### Choice of biaxial strain in the (001) plane for a target mean nearest-neighbour distance in CdS (zinc blende)

For CdS (zinc blende), the mean nearest-neighbour distance is to be brought to 2.5288 Å, within 0.0008 Å, by choice of biaxial strain in the (001) plane. Each run is a calculation with PBEsol in ABINIT. Runs can be carried out at -1.2, 0, +1.2 and +2.4 % and at no other setting.

Starting at 0 % gives 2.5233 Å.

The value so far is too low. Since stretching a crystal usually moves its atoms apart, the next run uses +1.2 %. It gives 2.5285 Å.

The deviation from the target 2.5288 Å is within the tolerance. The search ends here.